## Finding a crystal with a target maximum zone-centre phonon frequency without LO shift among crystals of two elements

Among 12 crystals of two elements, I looked for one with a maximum zone-centre phonon frequency without LO shift of 380 cm⁻¹ (within 20 cm⁻¹), calculating candidates one by one with SevenNet-0 in SevenNet.

Listed here is the mean nearest-neighbour distance of each candidate, as obtained in earlier calculations.

| candidate | structure | mean nearest-neighbour distance (Å) |
|---|---|---|
| HfPd5 | F-43m | 2.74 |
| ZnO | wurtzite | 2.00 |
| Si3Ge | Imm2 | 2.38 |
| LaP | rock salt | 3.02 |
| Mo4N3 | I4/mmm | 2.13 |
| Cu5Pt3 | P-6m2 | 2.44 |
| ScCd | CsCl type | 3.07 |
| AlRu | CsCl type | 2.60 |
| Nb2S5 | I4/mmm | 2.33 |
| InBi | rock salt | 3.16 |
| SnO2 | Pbcn | 2.07 |
| Mg3P2 | Pn-3m | 2.62 |

Among crystals of two elements, a larger mean nearest-neighbour distance has generally gone together with a lower maximum zone-centre phonon frequency without LO shift in earlier results. The selection here is guided accordingly.

For the first candidate, Mg3P2, the maximum zone-centre phonon frequency without LO shift comes out as 323 cm⁻¹. Since the result is below the target, I chose a crystal with a smaller mean nearest-neighbour distance, namely Cu5Pt3 (2.44 Å), which gave 257 cm⁻¹. Contrary to the expected trend, Cu5Pt3 took the result further from the target. The mean nearest-neighbour distance alone does not decide the outcome. Since the result is below the target, I chose a crystal with a smaller mean nearest-neighbour distance, namely SnO2 (2.07 Å), which gave 691 cm⁻¹. Draw a straight line through the last two points. It reaches the target at a mean nearest-neighbour distance of roughly 2.34 Å. Nb2S5, at 2.33 Å, is the closest match left. It gives 489 cm⁻¹. A linear estimate from the last two results points to a mean nearest-neighbour distance near 2.47 Å. The closest remaining candidate is Si3Ge, at 2.38 Å, which gives 392 cm⁻¹. This crystal is accordingly the one that was being looked for, and no further candidates need to be examined.